Calculations with PBEsol in Quantum ESPRESSO were run to find the pressure that brings the band gap of BeSO4 (I-4) to 7.012 eV, within 0.010 eV. Calculations can only be run at 0, 1.5, 3 and 4.5 GPa.

With the first setting, 1.5 GPa, the value is 7.095 eV. With the value above the target and only one run so far, a second run at 4.5 GPa is needed. It yields 7.243 eV.

The last two runs, joined by a straight line, point to about −0.2 GPa. Taking the nearest setting, 0 GPa, gives 7.011 eV. With this, the search is complete after three runs.